Biaxial strain in the (0001) plane needed for a given maximum atomic spin moment in MnFeCo4Ni2 (P3m1)

Which biaxial strain in the (0001) plane gives MnFeCo4Ni2 (P3m1) a maximum atomic spin moment of 2.06 μB, within 0.01 μB? Runs with LDA in VASP 6.6.1 settle it. The crystal structures were relaxed beforehand with PBEsol. Calculations can be done at -2, -1, 0, +1 and +2 % and at no other setting.

Starting at 0 % gives 1.98 μB. The value is below the target. With one run the direction is unknown, so a second run follows at -1 %. It gives 1.92 μB. The last two results, joined by a straight line, hit the target at about +1.3 %. A run at +1 %, the nearest setting, gives 2.06 μB. This is within the tolerance of the target, so the search ends.

For reference, the runs above are listed here in the order they were done.

| strain (%) | max. spin moment of an atom (μB) |
|---|---|
| 0 | 1.98 |
| -1 | 1.92 |
| 1 | 2.06 |